**Finding the pressure that gives TiSnPb2O6 (Pmm2) its desired minimum direct gap**

Calculations with PBEsol, performed in Quantum ESPRESSO 7.5, are used to locate the pressure at which TiSnPb2O6 (Pmm2) has a minimum direct gap of 2.36 eV, within 0.02 eV. Calculations are available only at the following settings: 0, 2, 4, 6 and 8 GPa.

A first calculation at 0 GPa yields 2.15 eV. Since the first run already used an extreme setting and its result came out too low, there was no choice about the direction of the next step. That step was 4 GPa, with a result of 2.37 eV. The result falls within the tolerance, which concludes the search.